## CeZrNi4 (F-43m): adjusting strain along [111] under uniaxial stress to reach a set volume per atom

The question was at which strain along [111] under uniaxial stress the volume per atom of CeZrNi4 (F-43m) reaches 14.252 Å³, within 0.010 Å³. We answered it with PBEsol calculations in GPAW 26.7.0. Runs were only possible at 0, +1, +2 and +3 %.

A first run was made at +2 % and gave 14.274 Å³. Because stretching a crystal usually gives it more volume and the last result was too high, the next setting followed directly: 0 %. Its run gave 14.156 Å³.

The results at 0 % and +2 % bracketed the target. A run at +1 %, in between, gave 14.214 Å³. Neither +1 % nor +2 % gave a result within the tolerance, although 14.252 Å³ lay between their results and no setting exists between them. The nearer one was +2 %, at 14.274 Å³. Interpolating linearly gave roughly +1.6 % for the target.

The following table lists the runs in the order in which they were done.

```
strain (%)	volume per atom (Å³)
2	14.274
0	14.156
1	14.214
```